We want to find the pressure at which CoSi2 (fluorite) has a volume per atom of 12.51 Å³, give or take 0.02 Å³. To get there, we run PBE in CP2K. The runs are limited to 0, 1.5, 3 and 4.5 GPa, with nothing in between.

Starting at 0 GPa, we get 12.80 Å³. The value so far is too high, and we know that pressure lowers the volume per atom. That points us to 1.5 GPa, which gives 12.69 Å³. From a straight line through the last two runs, the target should be around 4.0 GPa. We run at 4.5 GPa, the nearest available setting, and get 12.50 Å³. We can stop here. At 4.5 GPa the value is 12.50 Å³, which meets the target of 12.51 Å³, after three runs.